Choice of strain along [110] under uniaxial stress to reach a specified transverse strain for CuPt7 (Fm-3m)

For CuPt7 (Fm-3m), the strain along [110] under uniaxial stress is sought at which the transverse strain equals -0.18 % within 0.04 %. The search uses EAM as implemented in LAMMPS 22 Jul 2025. Only the settings -1, -0.5, +0.5 and +1 % are available for these runs.

Starting at -0.5 % yields 0.19 %. The value so far is too high. Since a crystal that is stretched in one direction usually shrinks across it, the next setting lies on the side this indicates, and +0.5 % gives -0.18 %. The target is reached to within tolerance, and the search ends.